**Search among single layers for a given effective electron mass**

The aim is to find which of 10 single layers has an effective electron mass of 0.47 mₑ, within 0.02 mₑ. The effective electron mass is calculated for one candidate at a time with LDA in GPAW. The calculations use geometries relaxed earlier with PBEsol. Earlier calculations provide the minimum direct gap of all candidates. They are collected in the table below.

| candidate | minimum direct gap (eV) |
|---|---|
| PbO | 2.9 |
| GaIn2Sb3S9 | 1.2 |
| Pb3SO6 | 2.7 |
| Sn3SO6 | 2.3 |
| Sr3SO6 | 2.5 |
| AgBiAs2Se6 | 0.6 |
| AgBiP2Se6 | 1.4 |
| GeSnSb4S8 | 0.7 |
| Mo3Se2S4 | 1.7 |
| AgBiSb2Se6 | 0.4 |

To steer the search, the trend from earlier results for single layers is used. Where the minimum direct gap is larger, the effective electron mass is mostly larger as well. The search starts with Pb3SO6, which gives 0.61 mₑ. To bring the value down, Sn3SO6 is calculated next, with a smaller minimum direct gap of 2.3 eV. It yields 0.58 mₑ. Fitting a straight line to the last two points gives a target minimum direct gap near 0.8 eV. GeSnSb4S8, with 0.7 eV, is the nearest candidate left and gives 0.15 mₑ. Joining the two most recent results by a straight line indicates a minimum direct gap of about 1.9 eV. Among those left, Mo3Se2S4 (1.7 eV) lies nearest and gives 0.51 mₑ. On a linear estimate, the target corresponds to a minimum direct gap of about 1.6 eV. Among the candidates not yet tried, AgBiP2Se6 is closest with 1.4 eV. Its result is 0.16 mₑ. Result of the search: no match. To meet the target of 0.47 mₑ, the wanted crystal should have a minimum direct gap between 1.4 eV and 1.7 eV, judging from the computed values and the rule used to choose candidates. No untried candidate lies in this range. The best result was 0.51 mₑ, for Mo3Se2S4.